**Selection among point defects in crystals that contain oxygen by change in volume per atom**

Among 13 point defects in crystals that contain oxygen, one with a change in volume per atom of 2.319 %, within 0.100 %, was searched for by calculating candidates one by one with PBEsol+U in SIESTA. For each candidate, the table below lists the distance to the site's neighbours from earlier calculations.

```
candidate,crystal structure,defect,mean distance to neighbours (Å)
Li4H3BrO3,P2_1/m,6.25% Co,2.1209
CsCuO2,Cmcm,25% Zn,1.9085
NiMoO4,P2/c,"Al-doped, cell of 24 atoms",1.9334
RhAgO2,R-3m,14.3% Mn,1.9907
CdTiO3,R-3,16.7% N,2.0192
ZrHf3O8,P-42m,"Ti-doped, cell of 24 atoms",1.9081
LaCuO2,R-3m,"Zn-doped, cell of 32 atoms",1.8711
Mg2SnO4,spinel,"V-doped, cell of 28 atoms",1.8377
Zr2N2O,Immm,"10% V, +3% biaxial strain in the (100) plane",2.0049
ZrHf2TiO8,Pmm2,6.25% N,2.1256
InCuO2,P6_3/mmc,"Pb-doped, cell of 32 atoms",2.3295
Li2Ti6O13,C2/m,7.69% N,2.0733
ZnSnO3,R-3,"Nb-doped, cell of 40 atoms",2.0212
```

The choice of the next candidate was based on earlier results for point defects in crystals that contain oxygen, in which a larger distance to the site's neighbours mostly accompanies a larger change in volume per atom.

We began with ZrHf2TiO8 with 6.25% N, whose change in volume per atom comes out as 0.798 %.

The result falls short of the target. Moving to a larger distance to the site's neighbours, we calculated Pb-doped InCuO2 (2.3295 Å) and obtained 2.274 %.

With this result within the tolerance, the crystal meets the target of 2.319 %, and no further candidates were examined.